**Setting the volume per atom of BaO (rock salt) through the share of Ba replaced by Sr**

The target is a volume per atom of 20.0 Å³ for BaO (rock salt), with a tolerance of 0.2 Å³. The share of Ba replaced by Sr is varied between runs, each calculated with r2SCAN in the unnamed code. At settings other than 0, 25, 50, 75 and 100 %, no runs could be done.

A first run is made at 100 %. It gives 17.2 Å³.

At the outermost setting the first result falls short of the target. The remaining candidates all lie on one side of it, so 50 % follows, with the result 19.4 Å³.

By a linear estimate based on the last two runs, the target lies at about 36 %. The next run is therefore at 25 %, with the result 20.4 Å³.

The search ends without a setting that satisfies the tolerance. The results for 25 % and 50 %, which are neighbours in the available range, enclose the target of 20.0 Å³. The closer one belongs to 25 % and equals 20.4 Å³. The linear estimate for the target is 35 %.